A search among crystals that contain molybdenum for a given Young's modulus

We searched among 11 crystals that contain molybdenum for one with a Young's modulus of 254.31 GPa, within 10.00 GPa, calculating the Young's modulus with PET-OMAD-S in UPET for one candidate at a time.

For each candidate, the formation energy obtained in earlier calculations is given in the table below.

| candidate | structure | formation energy (eV/atom) |
|---|---|---|
| NbMoCN | P3m1 | −0.696 |
| TaMo2 | I4/mmm | −0.148 |
| TiRu2Mo | P4/mmm | −0.270 |
| Pt5Mo | P-62m | −0.217 |
| Ti3MoN4 | P-6m2 | −1.498 |
| NbMoSi | Fmmm | −0.490 |
| NbWMo6 | Pmmm | −0.042 |
| Ta2V3MoC6 | P3m1 | −0.458 |
| W4MoN5 | P-6m2 | −0.348 |
| TaNbMo2 | Cmmm | −0.076 |
| MoSiC2 | P6_3mc | 0.273 |

Among crystals that contain molybdenum, earlier results indicate that a higher formation energy is mostly accompanied by a lower Young's modulus. This relation was used to select the next candidate. For the first candidate, MoSiC2, we obtain a Young's modulus of 202.86 GPa. As the value lies below the target, the search continued with NbWMo6, which has a lower formation energy of −0.042 eV/atom and gives 244.33 GPa. Its value matches the target of 254.31 GPa within the tolerance, so this is the crystal that was sought.